We determine the biaxial strain in the (0001) plane at which Sc6InN7 (R-3m) attains a volume per atom of 11.634 Å³ to within 0.040 Å³, using PBEsol in VASP 6.6.1. Runs can be carried out only at 0, +1.5, +3 and +4.5 %, with no intermediate settings.

A first calculation at 0 % returns 11.390 Å³. +3 % is chosen next because the value is too low and stretching a crystal usually gives it more volume. This run gives 11.909 Å³. A linear estimate from the last two points places the target near +1.4 %. We run the closest setting, +1.5 %, and obtain 11.649 Å³. The search is complete after three runs, since this value matches the target within the tolerance.